A search among crystals of space group I-4m2 for a chosen elastic constant C12

The question was which of 11 crystals of space group I-4m2 had an elastic constant C12 of 84 GPa, within 2 GPa. The elastic constant C12 was calculated with MACE-MPA-0+D3(BJ) in MACE, one candidate at a time.

Values of the formation energy, known for each candidate from earlier work, are given in the table below.

| candidate | formation energy (eV/atom) |
|---|---|
| LuNbSi2O8 | -3.1195 |
| AlGa4Sb5 | -0.1070 |
| AlGa4P5 | -0.4456 |
| In3AsP2 | -0.1811 |
| In5SbAs2P2 | -0.1380 |
| AlGa4As5 | -0.3417 |
| In5AsP4 | -0.1791 |
| ZnHg4Te5 | -0.1452 |
| LaTaSiGeO8 | -2.8096 |
| Ga3AsP2 | -0.3774 |
| ZrHfTiSiO8 | -3.3678 |

In choosing among the candidates, use was made of earlier results for crystals of space group I-4m2: those with a higher formation energy had mostly shown a lower elastic constant C12.

Starting with LaTaSiGeO8, the calculation gave 74 GPa. As the value was below the target, ZrHfTiSiO8 was calculated next, having a lower formation energy, -3.3678 eV/atom. It gave 83 GPa. With this, the crystal in question had been found, and the search concluded.